At what pressure does the shortest interatomic distance of Nb3Ga (Pm-3n) reach 2.536 Å, within 0.002 Å? Calculations with PBEsol in the unnamed code answer this question. Only the settings 0, 0.3, 0.7, 1.5, 3, 5 and 7.5 GPa can be computed.

The search starts at 0 GPa, where the value is 2.560 Å.

At this stage the value is too high. Because pressure usually brings the atoms closer together, the search moves to 1.5 GPa. The result is 2.553 Å.

By a linear estimate, the target lies at about 5.14 GPa. The closest setting we can use is 5 GPa, which gives 2.537 Å.

The tolerance is satisfied. The search therefore ends.